### Screening crystals of space group C222 for a target minimum optical phonon frequency

Target: a minimum optical phonon frequency of 125 cm⁻¹, within 4 cm⁻¹, among 13 crystals of space group C222. Each candidate is calculated with PET-OMat-S in UPET, one after the other. Earlier calculations provide the bulk modulus for the candidates as follows.

```
candidate     bulk modulus (GPa)
Zr2TaGe6                   121.8
Ta2VSi6                    179.7
Nb2VSi6                    171.1
Co2NiCu2Ru3                193.6
Zr3HfO8                    175.4
NbMo2Ge6                   148.8
TaW2Ge6                    159.3
Ta2WSi6                    194.6
Al2SbAs                     57.4
AgAuSn8                     49.2
NiPdSn8                     48.5
Zr2NbGe6                   118.7
ZnCd3PbTe4Se                34.0
```

Among crystals of space group C222, a higher bulk modulus mostly goes with a higher minimum optical phonon frequency, according to earlier results. This guides the choice of candidates.

Calculation of Zr2NbGe6 comes first and gives 84 cm⁻¹. Too low. The next candidate, Ta2VSi6, has a higher bulk modulus of 179.7 GPa and gives 119 cm⁻¹. The last two results define a straight line that meets the target at a bulk modulus of about 190.2 GPa. The nearest remaining candidate, Co2NiCu2Ru3 at 193.6 GPa, yields 93 cm⁻¹. Against expectation, Co2NiCu2Ru3 moves the result away from the target. Since bulk modulus does not account for everything, the search proceeds. To raise the result, the search moves to a higher bulk modulus, choosing Ta2WSi6 (194.6 GPa). Its result is 123 cm⁻¹. With this value inside the tolerance, the crystal is the one sought, and the workflow finishes after four runs.